Among 12 crystals that contain germanium, I looked for one with a band gap of 1.14 eV within 0.10 eV, calculating the band gap with mBJ in VASP for one candidate at a time. I took the crystal structures from earlier relaxations performed with r2SCAN.

I list below the mean atomic mass of each candidate, which is known in advance.

```
candidate     structure  mean atomic mass (u)
TlGeI3              R3m                 131.5
Cs2GePbO4            C2                  76.2
SrGeH2O4          I-42d                  28.3
KGeI3               R3m                  98.5
ZnGeP2            I-42d                  50.0
SiGe2SnO8          Imm2                  35.0
ScGeBiTe4         I-4m2                 119.6
GeSb2Se4          I-4m2                  90.3
K3AuGe4            Pmmn                  75.6
Mg2GeSnAs2P2         C2                  56.5
PdRuGe2          Pmn2_1                  88.2
BeCdGe2As4          I-4                  70.8
```

For crystals that contain germanium, previous results indicate that the band gap is mostly smaller when the mean atomic mass is higher. This guided my selection.

The first candidate was SiGe2SnO8, for which I obtained a band gap of 3.64 eV.

The result lies above the target, which calls for a higher mean atomic mass. I took K3AuGe4, at 75.6 u, and its calculation gave 1.16 eV.

This crystal is therefore the one I was looking for.